# Matching a prescribed band gap within crystals of space group P3m1

Which of 10 crystals of space group P3m1 has a band gap of 4.5 eV, to within 0.1 eV? The band gap is obtained candidate by candidate from PBE0@PBE calculations in GPAW. The crystal structures were relaxed beforehand with PBE.

The candidates and their previously known mean atomic mass are as follows.

```
candidate,mean atomic mass (u)
MgCdSe2,74
ZnCdSe2,84
Cd3SeS2,80
MgCdS2,50
Zn4SeS3,55
LiAlO2,16
MgCdO2,42
MgZnSe2,62
MgCdTe2,98
Be3HgSeS3,50
```

Earlier calculations on crystals of space group P3m1 indicate that mean atomic mass and band gap mostly move in opposite directions: a higher mean atomic mass usually accompanies a smaller band gap. The candidates are chosen accordingly. The search begins with MgCdO2, whose band gap comes out as 2.9 eV. As the result falls short of the target, the next candidate has a lower mean atomic mass. This is LiAlO2, at 16 u, which gives 4.4 eV. This crystal thus meets the target of 4.5 eV within the tolerance and ends the search after two runs.